Target: a strain normal to the plane of -1.0 %, within 0.1 %, for Ba3Ge2B6O16 (P-1). Setting varied: biaxial strain in the (001) plane. Method: PBEsol in Quantum ESPRESSO. No setting other than -2, -1, +1 and +2 % can be run.

At -1 %, the first run yields 0.5 %.

It is known that a crystal that is stretched in a plane usually gets thinner across it. The value so far is too high, so the search continues with +2 %, which yields -1.0 %.

The result lies close enough to -1.0 %, within the tolerance, and the search is complete.